We have 12 films with (100) faces that contain germanium and want one whose work function is 4.604 eV, plus or minus 0.030 eV. One candidate at a time, we calculate it with PBE in VASP. From earlier calculations, we already know the mean nearest-neighbour distance of each candidate:

| candidate | crystal structure | film | mean nearest-neighbour distance (Å) |
|---|---|---|---|
| Ni2SiGe(100) | Pmn2_1 | 3.4 Å | 2.226 |
| TiPtSiGe(100) | Pmn2_1 | 5.5 Å | 2.492 |
| NiGe(100) | – | 8 Å, Ge at the surface | 2.381 |
| HfTiSi2Ge2(100) | C2 | 6.6 Å | 2.623 |
| MgNi2AgGe2(100) | Pmn2_1 | 6.1 Å | 2.431 |
| CoNiSiGe(100) | P2_1 | 9.1 Å | 2.339 |
| CoPtSiGe(100) | P2_1 | 4.8 Å | 2.379 |
| NiPdGe2(100) | Pmn2_1 | 5.3 Å | 2.387 |
| NiPtSiGe(100) | Pmn2_1 | 3.5 Å | 2.388 |
| NiIrSiGe(100) | Pmn2_1 | 5.3 Å | 2.341 |
| Ti3NiPt2Ge3(100) | I-4m2 | 8.3 Å | 2.471 |
| Si3GeC2(100) | I-4m2 | 9.8 Å | 1.965 |

For films with (100) faces that contain germanium, the mean nearest-neighbour distance and the work function have mostly moved in opposite directions in earlier results: a larger mean nearest-neighbour distance, a smaller work function. That tells us where to look next.

The first candidate is Ti3NiPt2Ge3(100), which gives 4.117 eV. The result is below the target, so we pick a crystal with a smaller mean nearest-neighbour distance, namely Ni2SiGe(100) at 2.226 Å, and get 4.614 eV. This is close enough to the target of 4.604 eV, so the search can stop with this crystal.